## Setting the share of Co replaced by Cu for a target lattice parameter c in In2CoAu (Cmmm)

For In2CoAu (Cmmm), the goal is a lattice parameter c of 9.1164 Å, with a tolerance of 0.0100 Å. The setting to vary is the share of Co replaced by Cu, and each run is a PBEsol calculation in SIESTA 5.4.2. The available runs cover 0, 33.3, 66.7 and 100 % and nothing in between.

At 33.3 %, the first calculation yields 9.1623 Å. The value is above the target. One point gives no direction, so we try 0 % next and get 9.1226 Å. With the target reached within the tolerance, no further runs are needed. In total the search took two runs.